The question addressed is which of 13 crystals of space group Pm has a band gap of 1.09 eV, within 0.10 eV. The band gap is calculated one candidate at a time with PBE in GPAW. The crystal structures had been relaxed with PBEsol before these calculations were made.

For all candidates, the mean atomic mass is known in advance. The values are given in the following table.

```
candidate      mean atomic mass (u)
CoPd4PtGe3                      100
MnCdCu4Si2Se8                    69
Sr2SeSO6                         38
HfSiGeN4                         48
Zr2Hf2Si3Ge                      87
Hf4Nb2C3N3                       81
ZrSiGeN4                         35
Zn3CdSe4                         78
Ti3IrSi4                         56
Ge2SeSO6                         35
TiSiGeN4                         29
Ta2Nb2V2C5N                      60
Al3GaInAs2P3                     51
```

The selection is guided by a trend seen in earlier results for crystals of space group Pm: where the mean atomic mass is higher, the band gap is mostly smaller.

A first calculation was made for Zr2Hf2Si3Ge, giving 0.00 eV.

Since the result was too low, MnCdCu4Si2Se8 was chosen next for its lower mean atomic mass of 69 u. A value of 0.56 eV was obtained.

From a straight line through the last two points, the target is expected at a mean atomic mass of about 52 u. The run was made for Al3GaInAs2P3, whose mean atomic mass of 51 u is closest, giving 1.02 eV.

The result matches the target, 1.09 eV, and this crystal is accepted. The search is completed after three runs.